To find which of 12 crystals of space group P4/nmm has a formation energy of −0.34 eV/atom within 0.06 eV/atom, we run r2SCAN+SOC calculations in the unnamed code, one candidate at a time. From earlier calculations, we have the following values of volume per atom for the candidates.

| candidate | volume per atom (Å³) |
|---|---|
| YScSb | 25.6 |
| Lu2BiN | 21.7 |
| ThPb2 | 31.0 |
| ThBi2 | 32.2 |
| ThP2 | 22.1 |
| InCu2 | 15.5 |
| ThBrN | 22.6 |
| TaWGe | 16.4 |
| NbSiC | 11.9 |
| NbAlC | 13.1 |
| NbWC | 13.1 |
| TaVGe | 15.2 |

Looking at earlier results for crystals of space group P4/nmm, a larger volume per atom usually comes with a lower formation energy. The search makes use of this. Starting with Lu2BiN, the calculation gives −1.43 eV/atom. That is too low, so we turn to a crystal with a smaller volume per atom: NbSiC, whose volume per atom is 11.9 Å³. It gives −0.11 eV/atom. The last result is too high, which points to a crystal with a larger volume per atom. For TaVGe, with 15.2 Å³, we get −0.43 eV/atom. The last result is too low, which points to a crystal with a smaller volume per atom. For NbAlC, with 13.1 Å³, we get −0.31 eV/atom. So this crystal is the one sought, found in four runs.